Which thickness of a film with (110) faces gives CdF2 (fluorite) a mean nearest-neighbour distance of 2.296 Å? A deviation of up to 0.004 Å is accepted. The mean nearest-neighbour distance is calculated with PBEsol in the unnamed code. The choice of setting is limited to 3.8, 9.5, 15.2 and 21 Å.

Start at 3.8 Å. This gives 2.218 Å.

The value from the first run is too low. That run used an extreme setting, so every remaining setting lies on one side. We try 15.2 Å next and get 2.296 Å.

That is within the tolerance, so no further run is needed. Total: two runs.